At what share of As replaced by P does ZnInAsTe (R3m) attain a band gap of 1.047 eV, to within 0.020 eV? Calculations with HSE06 in the unnamed plane-wave code are used to answer this. Calculations are available only at the following settings: 0, 33.3, 66.7 and 100 %.

The search begins at 100 %, where the result is 1.240 eV. The first run lay at the limit of the available settings, and its value is too high. Of the settings left, 66.7 % is taken next. The result is 1.149 eV.

Drawing a straight line through the two most recent points, one expects the target at roughly 29 %. The run at 33.3 %, the nearest available setting, gives 1.040 eV. With 1.040 eV at 33.3 %, the target of 1.047 eV is met. The search required three runs.